Which of 10 crystals that contain nickel has an elastic constant C44 of 94.3 GPa, within 2.0 GPa? The elastic constant C44 is calculated for one candidate at a time with EAM in LAMMPS.

For each candidate, the volume per atom has already been calculated. These values are as follows.

| candidate | structure | volume per atom (Å³) |
|---|---|---|
| Ni3Pd | P-3m1 | 12.153 |
| CoNi6Pd | P4/mmm | 11.487 |
| FeNi3Pt4 | P4mm | 12.680 |
| Al6NiCuPt2 | P3m1 | 15.841 |
| Co10NiAg | P3m1 | 11.682 |
| NiCuPt | P3m1 | 12.244 |
| CoNi9Pt2 | P4/mmm | 11.264 |
| NiPd | I4_1/amd | 13.137 |
| Ni9PdPt2 | P4/mmm | 11.625 |
| Co3Ni3Pt2 | P4mm | 11.649 |

For crystals that contain nickel, previous results indicate that the elastic constant C44 is mostly lower where the volume per atom is larger. The choice of candidates is guided accordingly. The first candidate is Co10NiAg, with an elastic constant C44 of 54.3 GPa. Being too low, the last result points to a smaller volume per atom. CoNi9Pt2, with 11.264 Å³, is calculated next and gives 109.2 GPa. From the last two results, a straight line indicates a volume per atom of roughly 11.377 Å³. CoNi6Pd, whose volume per atom of 11.487 Å³ is nearest among those left, gives 102.6 GPa. The result is too high, so a crystal with a larger volume per atom is taken next: Co3Ni3Pt2, with a volume per atom of 11.649 Å³. It gives 93.9 GPa. With this result inside the tolerance, the crystal is identified and the search stops.